At which shear strain between [100] and [001] does the mean nearest-neighbour distance of Al2AsP (P-4m2) come to 2.412 Å, within 0.001 Å? Calculations with PBE, run in VASP, are used to answer this. Calculations are possible at 0, +1.8, +3.6 and +5.4 % and at no other setting.

A first run at +5.4 % gives 2.399 Å. The result from the first run, made at one end of the settings, is too low. The search is thus confined to one side, and +3.6 % follows. The value obtained is 2.405 Å. A straight line through the two latest results meets the target at about +1.5 %. The setting +1.8 % is taken as nearest and gives 2.412 Å. The target is reached within the tolerance, and the search is stopped.